Tuning the maximum zone-centre phonon frequency without LO shift of BaAlGe (P-6m2) by biaxial strain in the (0001) plane

Which biaxial strain in the (0001) plane gives BaAlGe (P-6m2) a maximum zone-centre phonon frequency without LO shift of 318 cm⁻¹, within 2 cm⁻¹? Runs with PBE in GPAW 26.7.0 settle it. Calculations are limited to the settings 0, +0.75, +1.5 and +2.25 %.

Starting point: 0 %, giving 329 cm⁻¹. The first run used an end setting of the range and its result was too high, so only settings on one side remain. The next is +0.75 %, which gives 318 cm⁻¹. That meets the target 318 cm⁻¹ within the tolerance. Search complete after two runs.